Among 14 crystals that contain lithium, we seek a Debye temperature of 187 K, allowing a deviation of 30 K. Calculations with PBEsol in VASP proceed one candidate at a time.

We know the mean atomic mass of all candidates in advance, as the table below shows.

```
candidate,structure,mean atomic mass (u)
Sr6Li2SbAsO12,R-3,42.19
LiAg,CsCl type,57.41
Li4Al3GaC4,P-43m,18.87
LiAsF6,R-3,24.48
Na3LiF4,Pm-3m,18.99
NaLi3S2,Pn-3m,17.99
Li2S,P6_3/mmc,15.31
Li8Te3S,Pm-3m,39.20
LiPF6,R-3,18.99
Li4SiO4,Cmcm,13.32
NaLi3H4,Pm-3m,5.98
LiSc,CsCl type,25.95
Sr3LiAsO6,R-3c,40.07
LiPdSn2,Heusler,87.69
```

The choice of the next candidate follows a trend seen in earlier results for crystals that contain lithium: a higher mean atomic mass mostly comes with a lower Debye temperature.

A first calculation, for Li4Al3GaC4, returns 990 K.

Too high a value calls for a higher mean atomic mass. With 87.69 u, LiPdSn2 fits, and its calculation yields 171 K.

This crystal matches the target 187 K and ends the search after two runs.